At what biaxial strain in the (0001) plane does the density of Si3Ge2Sn (P3m1) equal 4.106 g/cm³ to within 0.005 g/cm³? This is determined by PET-MAD-S 1.6 calculations in UPET. Only the settings -0.5, 0, +0.5 and +1 % can be computed.

A first calculation at 0 % returns 4.138 g/cm³. The current result is too high, and stretching a crystal usually lowers its density. The search therefore moves to +1 %. Result: 4.076 g/cm³.

A straight line through the last two runs reaches the target at about +0.52 %. The nearest available setting is +0.5 %, which gives 4.107 g/cm³. The deviation from 4.106 g/cm³ is within the tolerance. The search is complete after three runs.